Searching crystals that contain tungsten for a chosen formation energy

The question is which of 11 crystals that contain tungsten has a formation energy of −2.65 eV/atom, within 0.10 eV/atom. The formation energy is calculated for one candidate at a time with PBEsol in VASP. Earlier calculations give the mean nearest-neighbour distance of each candidate. The table lists these values.

| candidate | mean nearest-neighbour distance (Å) |
|---|---|
| HfWO5 (Pm) | 1.895 |
| TiWSi2 (Pm) | 2.507 |
| Ti2W3 (I4/mmm) | 2.704 |
| Nb6WP5C2 (P3m1) | 2.402 |
| TaWMoAs3 (R3) | 2.556 |
| HfWO5 (Pmma) | 1.915 |
| Nb3Co7W3 (R3m) | 2.482 |
| W2Mo3N5 (P-6m2) | 2.161 |
| Ru2WMo (P4/mmm) | 2.723 |
| V3WP4 (P-3m1) | 2.376 |
| Cr7WN8 (P3m1) | 1.989 |

For crystals that contain tungsten, the mean nearest-neighbour distance and the formation energy tend to rise together. A larger mean nearest-neighbour distance usually means a higher formation energy. The search uses this pattern. The calculation for TaWMoAs3 comes first. Its formation energy is −0.26 eV/atom. This is above the target. The next candidate should have a smaller mean nearest-neighbour distance. The choice is HfWO5 (Pm) (1.895 Å), which gives −2.70 eV/atom. This crystal meets the target of −2.65 eV/atom. The search ends here.